# Matching a minimum direct gap specification within crystals of three elements

This memo reports a search among 13 crystals of three elements for one with a minimum direct gap of 4.90 eV, to within 0.10 eV. Candidates are calculated one after another with PBE using SIESTA. Prior to the calculations, each structure was relaxed with PBEsol.

For guidance, the table gives the already known mean atomic mass of every candidate.

| candidate | mean atomic mass (u) |
|---|---|
| MgGa2O4 (spinel) | 32.54 |
| AlB3N4 (P3m1) | 14.43 |
| LaAlH6 (R-3m) | 21.49 |
| AlGaO3 (R32) | 28.94 |
| ScInN2 (C2/m) | 46.95 |
| AlBiO3 (R32) | 56.79 |
| TaInC2 (P6_3mc) | 79.95 |
| GaInO3 (R3c) | 46.51 |
| HfSi5N8 (I-4) | 30.78 |
| AlGa2P3 (Imm2) | 43.23 |
| Sc5GaN6 (P-6m2) | 31.55 |
| AlIn2N3 (Cmc2_1) | 49.77 |
| GaIn2N3 (Cmc2_1) | 56.90 |

Earlier results for crystals of three elements show that those with a higher mean atomic mass mostly have a smaller minimum direct gap. This guides the choice of candidates.

ScInN2 was calculated first and gives 1.19 eV. The value is below target. A lower mean atomic mass should help, so AlB3N4 (mean atomic mass 14.43 u) was run next and gives 4.93 eV. Since this crystal fits, the search stops after two runs.